At which strain along [110] under uniaxial stress does the volume per atom of FeCo (CsCl type) reach 11.404 Å³, within 0.009 Å³? This section answers the question with PBE calculations in VASP 6.6.1. Calculations are available only at -3, -2, -1 and 0 %.

Beginning at 0 %, the calculation returns 11.472 Å³.

So far the value is too high. It is known that stretching a crystal usually gives it more volume. The next run accordingly used −2 % and obtained 11.381 Å³.

Because the target lies between the values at −2 % and 0 %, the search continues at −1 %, where the result is 11.425 Å³.

The neighbouring settings −2 % and −1 % give results on either side of 11.404 Å³, both outside the tolerance. No setting in the search satisfies it. The best available is −1 %, with 11.425 Å³, while a linear estimate puts the target at about −1.5 %.